# Matching a target defect formation energy within a set of point defects in crystals that contain magnesium

Among 11 point defects in crystals that contain magnesium, we look for one with a defect formation energy of 5.2 eV within 0.3 eV, calculating the defect formation energy with PBE in VASP for one candidate at a time. For each candidate, the outward shift of the neighbours is already known from earlier calculations:

| candidate | crystal structure | defect | mean outward shift of neighbours (Å) |
|---|---|---|---|
| MgIn3Pt2 | R3m | Mg vacancy, cell of 23 atoms | 0.08 |
| Mg4SiSnO8 | F-43m | Si-on-Mg antisite, cell of 28 atoms | -0.02 |
| MgO | R-3m | O vacancy, −2.4% biaxial strain in the (111) plane, cell of 31 atoms | 0.00 |
| CaMg4Hf | P-6m2 | Mg vacancy (site 2 of 3), cell of 35 atoms | -0.10 |
| Mg2CdO3 | I-4m2 | Mg vacancy, cell of 29 atoms | 0.36 |
| MgGaInO4 | R3m | Ga vacancy, cell of 27 atoms | 0.15 |
| Mg2Zn2CdO5 | R3m | O vacancy (site 3 of 5), cell of 29 atoms | -0.02 |
| Mg5Te3Se2 | C2/m | Te vacancy (site 2 of 2), cell of 39 atoms | 0.02 |
| MgZn4O5 | R3m | Zn vacancy (site 1 of 4), cell of 29 atoms | 0.24 |
| MgZnTe2 | Pmn2_1 | Zn-on-Te antisite (next to 3 Mg and 1 Zn), cell of 32 atoms | 0.19 |
| Mg3ZnS4 | Pm-3m | S vacancy (next to 6 Mg), cell of 31 atoms | 0.02 |

Earlier results establish a rule that holds for point defects in crystals that contain magnesium: the outward shift of the neighbours and the defect formation energy mostly rise together. This rule steers the search.

The search starts at the Mg vacancy in MgIn3Pt2, whose defect formation energy is 2.0 eV. To bring the result up, we take a crystal with a larger outward shift of the neighbours, namely the Zn-on-Te antisite in MgZnTe2 at 0.19 Å. Its result is 3.6 eV. We continue with the Zn vacancy in MgZn4O5, whose outward shift of the neighbours is larger at 0.24 Å, because the last result is too low. This yields 5.3 eV. The result matches the target within the tolerance, which identifies this crystal as the one sought.